## Tuning the mean nearest-neighbour distance of CrSi2 (P6_222) by strain along [0001] under uniaxial stress

At which strain along [0001] under uniaxial stress does CrSi2 (P6_222) reach a mean nearest-neighbour distance of 2.4645 Å, within 0.0020 Å? We answer this with SevenNet-l3i5 calculations in SevenNet. We can run at -1, -0.5, 0, +0.5 and +1 % only.

The first run, at 0 %, gives 2.4717 Å. Next comes -1 %, chosen because stretching a crystal usually moves its atoms apart and the value so far is too high. This run gives 2.4560 Å.

A straight line through the last two runs reaches the target at about -0.46 %. The nearest available setting is -0.5 %, which gives 2.4639 Å. Since this falls within the tolerance, no further run is needed.